## Finding the pressure that gives AlB2SbP2 (P3m1) a desired minimum optical phonon frequency

Calculations with PBE in VASP 6.6.1 are used to determine the pressure at which AlB2SbP2 (P3m1) reaches a minimum optical phonon frequency of 85 cm⁻¹, allowing a deviation of 1 cm⁻¹. Calculations are available only at 0, 2.5, 5 and 10 GPa, so the answer can be given only in terms of these settings.

A first calculation at 5 GPa gives a value of 92 cm⁻¹. The value lies above the target, but one run alone cannot show which way to go, and a second run at 0 GPa therefore follows. It gives 97 cm⁻¹.

A linear estimate from the two latest runs gives about 12.0 GPa for the target, and the nearest available setting, 10 GPa, produces 85 cm⁻¹. No further calculation is required, as this result already lies within the tolerance.